Screening crystals that contain aluminium by net spin moment per atom

Which of 10 crystals that contain aluminium has a net spin moment per atom of 0.313 μB, within 0.040 μB? We calculate the net spin moment per atom with LDA in SIESTA 5.4.2, one candidate at a time. Before these calculations, we relax the crystal structures with r2SCAN. The table lists the density of states near the Fermi level of every candidate, taken from earlier calculations.

| candidate | DOS within 0.2 eV of the Fermi level (states/eV per atom) |
|---|---|
| Al2Co3Ni2Cu3 (Pm) | 1.230 |
| AlCoCu (half-Heusler) | 0.911 |
| TaAlCo2 (Heusler) | 0.930 |
| Mn6AlNi (Pm-3) | 1.808 |
| Mn5Al4Ga (P4/mmm) | 1.155 |
| AlCoAg (half-Heusler) | 1.830 |
| Al2Ni2Cu3Pt3 (Pm) | 0.786 |
| Ti3Al2Ni2Cu3 (Amm2) | 1.041 |
| TiAlFe2 (Heusler) | 0.910 |
| Al2CoRh (P4/mmm) | 0.417 |

Among crystals that contain aluminium, a higher density of states near the Fermi level mostly goes with a larger net spin moment per atom, according to earlier results. This guides our next pick.

We start with Al2CoRh, whose net spin moment per atom comes out at 0.000 μB. Too low. A higher density of states near the Fermi level should help, so we try Al2Ni2Cu3Pt3 (0.786 states/eV per atom) and get 0.070 μB. We need a higher value, so we choose TaAlCo2, with a higher density of states near the Fermi level of 0.930 states/eV per atom. Its result is 0.325 μB. The result lies within the tolerance of the target, which makes this the crystal we seek.